Which of the sheets that contain selenium meets a target electron affinity

Here the question is which of 9 sheets that contain selenium reaches an electron affinity of 4.1 eV, within 0.1 eV. We answer it by calculating one candidate after another with rVV10 in VASP 6.6.1. The crystal structures rest on a relaxation with PBE+D3(BJ), carried out before the present calculations.

Previous calculations fix the band gap of every candidate. The table below gathers these results.

\begin{tabular}{lrr}
\hline
candidate & form & band gap (eV) \\
\hline
ZnCd3Se4 & 3 layers & 1.003 \\
GaInSe2 & 2 layers & 1.042 \\
GaInSeS & single layer & 1.224 \\
MoSe2 & 2 layers & 1.053 \\
Hf3SeS5 & 2 layers & 0.871 \\
Sn3Se2S4 & single layer & 0.893 \\
HfSe2 & single layer & 0.500 \\
GeSnSe4 & single layer & 0.151 \\
Hf2SeS3 & 2 layers & 0.760 \\
\hline
\end{tabular}

For sheets that contain selenium, earlier results link a larger band gap to a smaller electron affinity in most cases, and the search relies on this link.

We begin with Sn3Se2S4 and obtain 5.3 eV. To bring the result down, the next candidate is MoSe2, whose band gap of 1.053 eV is larger. It gives 4.1 eV. The search therefore ends with this crystal, after two runs.